The task: among 11 films with (110) faces that contain oxygen, find a crystal with a band gap of 2.13 eV, within 0.20 eV. The unnamed code with r2SCAN calculates one candidate after another.

The table below lists the mean nearest-neighbour distance of every candidate, taken from earlier calculations.

| candidate | crystal structure | film | mean nearest-neighbour distance (Å) |
|---|---|---|---|
| RuO2(110) | Pa-3 | 5.1 Å | 1.8838 |
| ZrTiO4(110) | C2/m | 3.7 Å | 1.8565 |
| Ca2Ge3O8(110) | C2/m | 15.4 Å | 1.8924 |
| PaSO(110) | half-Heusler | 10.5 Å | 2.3143 |
| Ba3ZnN2O(110) | P4/mmm | 11.5 Å | 2.2595 |
| CaZn2CdO4(110) | – | 9 Å, Ca at the surface | 2.1520 |
| PaYO4(110) | I4_1/amd | 3.8 Å | 2.1475 |
| WO2(110) | P4_2/mnm | 7.0 Å | 1.9407 |
| Bi2SeO6(110) | Ccce | 5.3 Å | 1.8633 |
| NbSbO2(110) | – | 8 Å, Sb at the surface | 2.0571 |
| Li2SiO3(110) | Cmc2_1 | 4.6 Å | 1.6673 |

Among films with (110) faces that contain oxygen, a larger mean nearest-neighbour distance mostly goes with a smaller band gap, as earlier results show. The search uses this to choose its candidates. The search starts with NbSbO2(110), whose band gap comes out as 0.00 eV. The value falls short, so the search moves to a smaller mean nearest-neighbour distance. ZrTiO4(110), at 1.8565 Å, returns 4.26 eV. A linear estimate from the last two results points to a mean nearest-neighbour distance near 1.9568 Å. The closest remaining candidate is WO2(110) (1.9407 Å), which yields 0.00 eV. A linear estimate gives a mean nearest-neighbour distance of about 1.8986 Å. Ca2Ge3O8(110) comes nearest among the remaining candidates, with 1.8924 Å, and its result is 3.75 eV. The search ends here without a match. The results so far, together with the rule that guides the search, place the wanted crystal at a mean nearest-neighbour distance between 1.8924 Å and 1.9407 Å, but none of the untried candidates falls in that range. The closest result is that of Ca2Ge3O8(110), at 3.75 eV.